A target mean nearest-neighbour distance among crystals that contain lead

Among 11 crystals that contain lead, we look for one with a mean nearest-neighbour distance of 3.3262 Å within 0.0300 Å, calculating the mean nearest-neighbour distance with LDA in CP2K for one candidate at a time.

Each candidate comes with a known mean atomic mass, collected in the table below.

\begin{tabular}{lrr}
\hline
candidate & structure & mean atomic mass (u) \\
\hline
Ge5Pb & P2\_1 & 95.06 \\
PbSb & WC type & 164.48 \\
HgPbSeS & Pmm2 & 129.71 \\
PbZrO3 & P4mm & 69.28 \\
Na4PbO3 & Cc & 43.39 \\
ZnPbSe2 & P3m1 & 107.63 \\
GePb2Se3 & P-3m1 & 120.66 \\
Ge4PbS5 & I4/mmm & 65.80 \\
Sn3PbSe4 & Pm-3m & 109.90 \\
Hg4Pb4SeS7 & Cm & 120.91 \\
Sn2Pb3Te3Se2 & Imm2 & 139.98 \\
\hline
\end{tabular}

Earlier results for crystals that contain lead show that those with a higher mean atomic mass mostly have a larger mean nearest-neighbour distance. This guides the choice of candidates. The search starts at Hg4Pb4SeS7, whose mean nearest-neighbour distance is 2.5908 Å. To bring the result up, we take a crystal with a higher mean atomic mass, namely PbSb at 164.48 u. Its result is 3.3143 Å. The result matches the target within the tolerance, which identifies this crystal as the one sought.